Band gap of GaN (zinc blende) as a function of biaxial strain in the (110) plane

The aim is the biaxial strain in the (110) plane at which GaN (zinc blende) has a band gap of 1.26 eV, within 0.02 eV. Runs with PBE in CP2K 2026.2 are used to find it. Runs are available only at -2.4, -1.2, 0, +1.2 and +2.4 %.

At 0 %, the first result is 1.45 eV.

The value is above the target. To find the direction, a second run is made at +2.4 %, giving 1.07 eV.

A linear estimate points to roughly +1.2 %, so the next run is at the nearest setting, +1.2 %. It gives 1.26 eV.

The target of 1.26 eV is met within the tolerance, and the search is complete.